Candidate search by minimum direct gap across crystals of two elements

To find which of 8 crystals of two elements reaches a minimum direct gap of 4.225 eV (within 0.070 eV), candidates were run one by one with HISS in the unnamed code. The crystal structures had been relaxed with rVV10 before these calculations. The mean atomic mass of every candidate is already known and is listed below.

| candidate | structure | mean atomic mass (u) |
|---|---|---|
| ZrS2 | R-3m | 51.78 |
| C5F4 | P2_1/c | 15.12 |
| MoO3 | Cmcm | 35.99 |
| CO | P2_13 | 14.00 |
| SiSe2 | C222_1 | 62.01 |
| SiSe2 | CdI2 type | 62.01 |
| SnS2 | R-3m | 60.94 |
| SeC | P2_13 | 45.49 |

Among crystals of two elements, a higher mean atomic mass has mostly gone with a smaller minimum direct gap in earlier results, and the search uses this as a guide.

Starting with SnS2 gives a minimum direct gap of 2.549 eV. Next, ZrS2, picked for its lower mean atomic mass of 51.78 u because the last value was too low. It returns 2.753 eV. That is too low, so a crystal with a lower mean atomic mass is next: MoO3, with a mean atomic mass of 35.99 u. It gives 2.441 eV. Contrary to the trend, MoO3 moves the result away from the target. The search proceeds with mean atomic mass as a rough guide only. Since the result falls short, C5F4 is chosen for its lower mean atomic mass of 15.12 u. Result: 4.266 eV. This is the crystal the search was looking for, so it ends here.